For ZnS (wurtzite), the share of S replaced by Te that brings the gap between filled and empty levels to 1.67 eV within 0.10 eV was sought through calculations with PBEsol+U in VASP 6.6.1. Prior to these calculations, the structures were relaxed with HSE06. Calculations can be performed only at the following settings: 0, 5.56, 12.5 and 25 %.

A first run was made at 5.56 % and gave 2.02 eV. The result exceeds the target. Since one run cannot indicate the direction, a further run was made at 25 %, which yielded 0.32 eV. A straight line through the last two runs reaches the target at about 9.6 %. The nearest available setting, 12.5 %, gave 1.62 eV. The target of 1.67 eV was thus met within the tolerance, and no further runs were made.